### Worked exercise: screening films that contain tantalum for a given surface energy

We searched among 12 films that contain tantalum for one with a surface energy of 0.6 J/m², within 0.1 J/m², calculating the surface energy of one candidate at a time with SevenNet-0 in SevenNet. From earlier calculations, the mean nearest-neighbour distance was available for all candidates, as shown here.

```
candidate,crystal structure,film,mean nearest-neighbour distance (Å)
TaBO4(110),I4_1/amd,6.6 Å,1.5844
TaW(010),Cmmm,9.3 Å,2.7144
YTaO4(100),P2_1,5.2 Å,1.9972
ScTaCo2(110),P4/mmm,6.5 Å,2.5591
TaNb3Mo2(11-20),P-3m1,6.8 Å,2.7052
Ta5RuW4(110),P4/mmm,4.5 Å,2.5969
Ta2SeC(11-20),P-6m2,7.9 Å,2.2815
HfTaC2(11-20),R-3m,9.6 Å,2.1773
TaCuS3(001),Pnma,17.5 Å,2.2992
TiTaO4(010),Cmmm,10.2 Å,1.9701
TaN(10-11),P-62m,7.3 Å,2.0463
Ta6Nb(11-20),R-3,12.3 Å,2.7744
```

Among films that contain tantalum, earlier results showed that the surface energy was mostly higher where the mean nearest-neighbour distance was larger. The search followed this trend. Starting with Ta5RuW4(110), we found a surface energy of 2.5 J/m². The last value exceeded the target, so TiTaO4(010), with its smaller mean nearest-neighbour distance of 1.9701 Å, was calculated next, giving 0.6 J/m². With the value inside the tolerance around the target of 0.6 J/m², this crystal was the answer, found after two runs.